# Choosing the pressure for a wanted band gap of HgSO4 (F-43m)

Aim: find the pressure at which HgSO4 (F-43m) has a band gap of 2.17 eV, within 0.05 eV, using PBE+SOC in SIESTA. All crystal structures had been relaxed with another method, PBE, before these runs. Runs are possible only at 0, 2, 4, 6 and 8 GPa.

The first run, at 0 GPa, gives 1.84 eV. The opening run took the outermost setting and fell short of the target. This leaves a single direction open. Moving to 4 GPa gives 2.46 eV. A straight line through the last two runs reaches the target at about 2.1 GPa. The nearest available setting, 2 GPa, gives 2.18 eV. That is close enough to the target of 2.17 eV, and the search stops after three runs.